Identifying a crystal with a target surface energy among films with (110) faces that contain nickel

Which of 12 films with (110) faces that contain nickel has a surface energy of 0.854 J/m², within 0.040 J/m²? We calculated the surface energy with PBE in Quantum ESPRESSO, one candidate at a time.

The following table gives the mean nearest-neighbour distance of the candidates, taken from earlier calculations.

| candidate | crystal structure | film | mean nearest-neighbour distance (Å) |
|---|---|---|---|
| Al5Ni3Cu2(110) | P4/mmm | 6.2 Å | 2.4859 |
| TiAlNi2(110) | Heusler | 4.2 Å | 2.4066 |
| LiInCdNi(110) | F-43m | 6.8 Å | 2.7180 |
| TiNiWMo(110) | F-43m | 4.4 Å | 2.4927 |
| Zn2NiCu(110) | P4/mmm | 7.7 Å | 2.4988 |
| Ni2AuIr(110) | Pmmm | 8.7 Å | 2.5577 |
| CoNiCuIr(110) | Pmm2 | 8.5 Å | 2.5194 |
| NiRuGe2(110) | P4/mmm | 4.3 Å | 2.5312 |
| NiCu(110) | CsCl type | 6.0 Å | 2.4294 |
| MnInNi2(110) | Heusler | 8.6 Å | 2.5332 |
| VNiSi(110) | half-Heusler | 7.8 Å | 2.3198 |
| Al5Ni2Cu3(110) | P4/mmm | 8.3 Å | 2.5037 |

Earlier results establish a tendency within films with (110) faces that contain nickel: those with a larger mean nearest-neighbour distance mostly have a lower surface energy. The candidates were chosen with this in mind.

The calculation for Zn2NiCu(110), taken first, gives 1.351 J/m².

The value lies above the target. The next candidate, Ni2AuIr(110), has a larger mean nearest-neighbour distance of 2.5577 Å and gives 1.564 J/m².

The value for Ni2AuIr(110) departs further from the target, against the expected trend, so the mean nearest-neighbour distance evidently does not determine the outcome alone. As the result exceeds the target, we turned to a crystal with a larger mean nearest-neighbour distance, namely LiInCdNi(110) (2.7180 Å), which yields 0.827 J/m².

With the tolerance met, this crystal is identified as the one sought.